The target is a density of 5.26 g/cm³ for WMo2TeO12 (Cm), with a tolerance of 0.01 g/cm³. We vary the biaxial strain in the (001) plane and calculate each setting with PBEsol in VASP 6.6.1. We can run the calculation at -1.5, -1, -0.5 and 0 %, and at no other setting.

A first run at 0 % yields 5.22 g/cm³.

The result so far is too low, and stretching a crystal usually lowers its density. On that basis the search continues with -0.5 %, which returns 5.26 g/cm³.

The result lies within the tolerance, which completes the search after two runs.